This entry seeks a crystal with a Fermi velocity of 5.1 ×10⁵ m/s, within 0.2 ×10⁵ m/s, among 11 crystals of space group Cmmm. Each candidate is calculated in turn with LDA, using FLEUR. Before these calculations, the structures were relaxed with r2SCAN.

For all candidates the mean atomic mass is available in advance:

| candidate | mean atomic mass (u) |
|---|---|
| Cu3Ag | 75 |
| AlAu | 112 |
| WMo | 140 |
| NiCu3 | 62 |
| NbW3 | 161 |
| Cu3Ir | 96 |
| TaMo | 138 |
| Cu3Rh | 73 |
| TiSi | 38 |
| TiMo | 72 |
| NbMo3 | 95 |

The choice is guided by earlier results for crystals of space group Cmmm, in which a higher mean atomic mass is mostly accompanied by a higher Fermi velocity.

The search begins with WMo, which gives 7.6 ×10⁵ m/s.

The result exceeds the target. The next candidate is therefore AlAu, whose mean atomic mass is lower at 112 u, and it yields 12.7 ×10⁵ m/s.

With AlAu, the search moves away from the target despite the rule of thumb, indicating that more than the mean atomic mass matters. With the result above the target, TiSi follows, having a mean atomic mass of 38 u, which is lower. Its result is 4.3 ×10⁵ m/s.

The result falls short of the target. The next candidate is therefore NiCu3, whose mean atomic mass is higher at 62 u, and it yields 4.6 ×10⁵ m/s.

A linear estimate from the last two results places the target near a mean atomic mass of 102 u. The closest remaining candidate is Cu3Ir, at 96 u, which yields 5.1 ×10⁵ m/s.

As the value meets the target of 5.1 ×10⁵ m/s within the tolerance, the search ends with this crystal.